For TaN (WC type), we look for the share of Ta replaced by Nb at which the Young's modulus comes to 582.34 GPa within 3.00 GPa. All runs use PBE and are done in the unnamed plane-wave code. Runs can be done at 0, 33.3, 66.7 and 100 %, but not at any setting in between or beyond.

The first run, at 66.7 %, gives 541.93 GPa. We are below the target, and with only one run we cannot say which way to go. Trying 100 % gives 521.24 GPa. A linear estimate from the last two runs points to about 2 %. We use 0 %, the nearest setting we can run, and obtain 583.96 GPa. This run at 0 %, with 583.96 GPa, is close enough to 582.34 GPa, and the search ends here after three runs.